**Searching crystals that contain titanium for a set mean nearest-neighbour distance**

The task was to find, among 13 crystals that contain titanium, one whose mean nearest-neighbour distance was 2.1047 Å within 0.0400 Å. Candidates were calculated one at a time with r2SCAN in the unnamed code.

For guidance, the mean atomic mass was already available for every candidate, as listed.

```
candidate,mean atomic mass (u)
TiNbO4 (Cmmm),34
Ti5SnP6 (C2/m),45
TiNbAl5Mo (P4/mmm),46
TiO2 (Pbcn),27
ZrTiNb2N4 (P4mm),48
HfTi3O8 (Pm),38
TiNi (Pmma),53
ZrTiSi2Ge2 (F222),57
ZrTiO2 (P321),43
ZrTi2Mo3N6 (P3m1),47
Ti2CoNiSi2 (P2_1/m),45
TiTaW2 (Heusler),149
TiAg2MoO6 (P4/mmm),46
```

For crystals that contain titanium, a higher mean atomic mass had mostly come with a larger mean nearest-neighbour distance in earlier results, so the search followed that trend.

For the first candidate, TiNi, the mean nearest-neighbour distance came out as 2.5224 Å. This was too high, so the next candidate had a lower mean atomic mass: TiO2, at 27 u. It gave 1.8691 Å. The result was below the target, so ZrTiNb2N4 came next, at a higher mean atomic mass of 48 u. It gave 2.1680 Å. To bring the value down, we picked ZrTiO2, with a lower mean atomic mass of 43 u, and obtained 2.1001 Å. With this result the crystal was identified, and the search was complete.